For SiO2 (rutile), the volume per atom depends on the uniaxial strain along z. The search seeks a volume per atom of 8.15 Å³, within 0.01 Å³. The calculations use the unnamed code with PBE. The possible settings are 0, +0.6, +1.2, +1.8, +2.4 and +3 %. Values between them were not calculated.

The search starts at 0 %. This gives 8.05 Å³. The last result was too low. In general, stretching a crystal usually gives it more volume. This led to +1.8 % as the next setting, with a result of 8.19 Å³. The last two runs define a straight line. It meets the target at about +1.29 %. The next run is at +1.2 %, the nearest setting. The result is 8.14 Å³. The value is within the tolerance of the target, so the search stopped.